Searching crystals that contain oxygen for a target density

Among 10 crystals that contain oxygen, one with a density of 5.55 g/cm³ is sought, within 0.08 g/cm³. The candidates are calculated one by one with SevenNet-l3i5+D3(BJ) in SevenNet 0.13.0.

The mean atomic masses of all candidates are known in advance. They are shown below.

| candidate | structure | mean atomic mass (u) |
|---|---|---|
| Ba2HfTiO6 | Amm2 | 59.7 |
| Zr2GeO6 | P-3m1 | 39.0 |
| CaTi2PbO6 | I-42m | 43.9 |
| GaInO3 | R-3 | 46.5 |
| YGaO3 | R32 | 41.3 |
| Hf3Ti3N4O6 | Cm | 51.9 |
| KCdHCO3 | P-6m2 | 30.4 |
| Hf2SiSnO8 | P-1 | 52.6 |
| BaZrPb2O7 | Imma | 68.6 |
| BaTiSnPbO6 | P4/nmm | 60.7 |

Earlier results for crystals that contain oxygen show a trend. Those with a higher mean atomic mass mostly have a higher density. This trend guides the choice of candidates. The search starts with BaTiSnPbO6. The result is 7.55 g/cm³. The value is too high. The next crystal, YGaO3, has a lower mean atomic mass of 41.3 u. The result is 5.60 g/cm³. This crystal is the one that was searched for.